Which of the crystals that contain sulfur came closest to the wanted volume per atom

Which of 13 crystals that contain sulfur had a volume per atom of 24.8 Å³, within 0.6 Å³? To find out, we calculated the volume per atom of one candidate at a time, using MACE-MPA-0 in MACE 0.3.16. Before starting, we collected the known mean atomic mass of each candidate in a table.

```
candidate	structure	mean atomic mass (u)
Li3SeS2	P4/mmm	27
In2S3	Cc	65
SnPbTeS	Pm	121
Cs8TeSeS2	C2/m	111
Pb4TeSe2S	I4/mmm	143
ZnHg2SeS2	P3m1	102
Hg3PbS4	R3m	117
Li5PS4Cl2	Amm2	22
Mg2SeS	R3m	40
ZnIn4CdS8	F-43m	64
CsLuCdS3	Cmcm	86
Y2SO2	P-3m1	48
Sn2TeS	R-3m	99
```

Among crystals that contain sulfur, a higher mean atomic mass had mostly gone together with a larger volume per atom in earlier results. This pattern helped us decide which candidate to try. The search started with Hg3PbS4. The calculation gave 29.2 Å³. Since the value was too high, the next candidate needed a lower mean atomic mass. We took Sn2TeS (99 u), which gave 28.8 Å³. We were above the target. Following the rule of thumb, we tried CsLuCdS3, whose mean atomic mass of 86 u is lower. The result was 29.1 Å³. Against the rule of thumb, CsLuCdS3 took us further from the target. This showed that the mean atomic mass alone did not decide the result, and the search went on. We were above the target. Following the rule of thumb, we tried In2S3, whose mean atomic mass of 65 u is lower. The result was 27.2 Å³. The last two results defined a straight line, which met the target at a mean atomic mass of about 38 u. We chose Mg2SeS (40 u) as the closest match and obtained 25.2 Å³. This crystal met the target of 24.8 Å³ within the tolerance, so we stopped.